The question was at which pressure the lattice parameter c of Ni2Pd (P6_3/mmc) came to 4.989 Å, within 0.003 Å. This was answered by MEAM calculations in LAMMPS 22 Jul 2025. Runs were possible only at 0, 2.5, 5 and 7.5 GPa.

Started at 0 GPa. Result: 5.013 Å.

So far the result was too high. It is known that pressure usually shortens the lattice parameters. On that basis 5 GPa was chosen next. It gave 4.965 Å.

A straight line through the last two runs reached the target at about 2.5 GPa. The nearest available setting was 2.5 GPa, which gave 4.988 Å.

The search ended here, since the result was inside the tolerance. Total: three runs.